The task was to find the pressure that brought the lattice parameter b of VPt (Pmma) to 2.651 Å, within 0.002 Å. Each run was a PET-OMAD-S calculation done in UPET. We restricted ourselves to 0, 2.5, 5 and 10 GPa, because no calculations could be carried out at any other setting.

At 0 GPa, the first calculation gave 2.668 Å. At this point the value was too high. We knew that pressure usually shortens the lattice parameters, so we chose 5 GPa as the next setting, on the side that this pointed to. It gave 2.652 Å. The value lay within the tolerance, and the search was complete after two runs.